**Matching a desired bulk modulus within a set of crystals that contain tin**

We wish to identify which of 14 crystals that contain tin comes within 7.0 GPa of a bulk modulus of 210.1 GPa. Each candidate is calculated separately in MACE 0.3.16 with MACE-MPA-0.

Earlier calculations have already given the mean nearest-neighbour distance of every candidate. These values are collected in the following table.

```
candidate,mean nearest-neighbour distance (Å)
Y2SnPbO6 (R-3),2.18
Ba4SnPbO8 (P2/m),2.33
Sn2Sb2O7 (P2_1/c),1.97
Si3SnO8 (P2),1.80
Si5SnN8 (Pm),1.76
ZrSi2SnO8 (Pm),1.88
Cu4SiSnTe6 (Cm),2.60
AgAu3Sn4 (Pmma),2.87
Mn3Ni3Sn2 (Pm),2.57
Na2SrSnO4 (P-6m2),2.19
BaSn2PbO6 (Pmm2),2.20
In5Au3Sn3Sb (Amm2),2.91
BaSrHfSnO6 (P4mm),2.23
Y4Pt4GeSn3 (P-43m),2.85
```

Within crystals that contain tin, earlier results show that the bulk modulus is mostly lower when the mean nearest-neighbour distance is larger. This observation guides the choice that follows. For the first run we choose Y4Pt4GeSn3, and obtain 62.0 GPa. We are below the target, so we look for a smaller mean nearest-neighbour distance. The choice falls on Sn2Sb2O7, with 1.97 Å, which gives 32.9 GPa. Here the rule of thumb fails: the result for Sn2Sb2O7 is further from the target. The mean nearest-neighbour distance is a useful guide, but not a complete one. We are below the target, so we look for a smaller mean nearest-neighbour distance. The choice falls on Si3SnO8, with 1.80 Å, which gives 268.1 GPa. A straight line through the last two results places the target at a mean nearest-neighbour distance of about 1.84 Å. Of the remaining candidates, ZrSi2SnO8 comes nearest, with 1.88 Å, and it gives 214.8 GPa. With this result we have found the crystal we were looking for, and no further candidates need to be examined.